# Locating the share of Cu replaced by Zn at which AlGaCu2S4 (I-42m) attains a prescribed distance to the site's neighbours

Calculations with HSE06 in the unnamed code are used to determine the share of Cu replaced by Zn at which AlGaCu2S4 (I-42m) attains a distance to the site's neighbours of 2.353 Å, to within 0.002 Å. The search is confined to the settings 0, 6.25, 10 and 25 %, since these are the only ones at which a run can be made.

Starting at 0 %, one obtains 2.315 Å. Since the first run used a boundary setting and fell short of the target, there was no choice about the direction in which to proceed. The following run, with 10 %, gave 2.346 Å. Moving on in the same direction, as the last step did not go far enough, we reach 25 %, where the calculation gives 2.353 Å. That is close enough to 2.353 Å, so no further run is needed.